Calculations with PBE in CP2K were used to find at which pressure the volume per atom of ZnPb2Te3 (I4/mmm) came to 31.9 Å³, within 0.1 Å³. The settings open to the runs were limited to 0, 0.5, 1 and 2 GPa.

The search began at 0 GPa, which gave 32.4 Å³.

The last value was too high. The next setting, 0.5 GPa, was taken from the side indicated by the fact that pressure lowers the volume per atom, and the run gave 31.9 Å³. This met the target within the tolerance. In all, two runs were made.